Target: a uniaxial stress of 4.7 GPa for Si2GeSnO8 (Immm), within 0.9 GPa. Setting: strain along [100] under uniaxial stress. Method: PBEsol in VASP. Runs can be done only at -2, -1, +1 and +2 %, and at no other settings.

The first run, at +2 %, gives 8.1 GPa. -1 % comes next, because the value is too high and more stretching needs more tensile stress. This run gives -4.5 GPa. A linear estimate from the last two runs points to about +1.2 %. The closest setting we can use is +1 %, and it gives 4.2 GPa. That is within tolerance of the target, so the search stops here after three runs.